For HfGeO4 (I4_1/a), the strain along [100] under uniaxial stress required for a minimum direct gap of 4.14 eV within 0.01 eV is located by successive LDA runs in GPAW. The calculations used structures relaxed at the r2SCAN level. Calculations are available only at the following settings: -1.2, 0, +1.2 and +2.4 %.

The search starts at -1.2 %, giving 4.29 eV. An extreme setting was tried first. Its result was too high, which leaves only the settings on one side of it. Of these, +1.2 % is run next and gives 4.14 eV. With 4.14 eV at +1.2 %, the search ends after two runs.